Among 9 crystals of space group F-43m, a crystal with a density of 5.968 g/cm³ is sought, within a tolerance of 0.300 g/cm³. Each candidate is calculated in turn, with PBEsol in VASP.

The mean atomic mass is already known for every candidate and is listed below.

| candidate | mean atomic mass (u) |
|---|---|
| SrCaHfTiO6 | 45.00 |
| TiNiCu2 | 58.41 |
| ErYGaCd | 109.57 |
| HfCoNiRu | 99.30 |
| Cu4AuSn | 94.98 |
| ZnSeO4 | 34.72 |
| NiCuAgSn | 87.20 |
| MgMn4CuO8 | 31.11 |
| Co4WMo | 85.92 |

In earlier work on crystals of space group F-43m, crystals with a higher mean atomic mass have mostly shown a higher density. The next candidate is chosen with this in mind.

1. First, Co4WMo was calculated, giving 12.310 g/cm³.
2. The result exceeds the target. The next candidate is therefore ZnSeO4, whose mean atomic mass is lower at 34.72 u. Its result was 3.514 g/cm³.
3. Drawing a straight line through the previous two results pointed to a mean atomic mass of about 49.00 u. Among those left, SrCaHfTiO6 (45.00 u) was closest. Its result was 5.956 g/cm³.

The result matches the target of 5.968 g/cm³, so this is the crystal that was looked for. The search took three runs.